At which share of Ga replaced by In does Ga3AsP2 (Cc) attain a Young's modulus of 96 GPa, to within 1 GPa? This was determined from PET-OMat-S calculations performed with UPET. Calculations are available only at the following settings: 33.3, 66.7, 83.3 and 100 %.

We began at 100 %, which yields 75 GPa. The first run used the extreme setting and returned a value that was too low. This left settings on a single side of it, of which 66.7 % was tried next. The result was 85 GPa. Drawing a straight line through the two most recent runs gives an estimate of about 30 %. The nearest setting available is 33.3 %, which yields 96 GPa. The tolerance is thus satisfied, and the search terminates after three runs.